Target: a phonon-limited electron mobility at 300 K normal to the strained plane of 52.4 cm²/(V s) for SrGaGeH (P3m1), within 0.9 cm²/(V s), reached by adjusting the biaxial strain in the (0001) plane. Method: PBEsol, in Quantum ESPRESSO 7.5. The mobility also draws on other calculations: HSE06 bands from VASP, and GGA electron–phonon couplings from Quantum ESPRESSO. Calculations are available only at the following settings: 0, +0.5, +1 and +1.5 %.

Starting at +1 %, the result is 56.4 cm²/(V s).

Since the result is too high and the direction of change is not yet known, a second setting, 0 %, is tested. It gives 69.5 cm²/(V s).

From the last two results a linear estimate of +1.31 % follows. The nearest available setting to this is +1.5 %, which gives 52.5 cm²/(V s).

With this the target of 52.4 cm²/(V s) is met within the tolerance, and the search is complete.

All runs of this procedure are summarised in the following table, in chronological order.

| strain (%) | phonon-limited electron mobility at 300 K normal to the strained plane (cm²/(V s)) |
|---|---|
| 1 | 56.4 |
| 0 | 69.5 |
| 1.5 | 52.5 |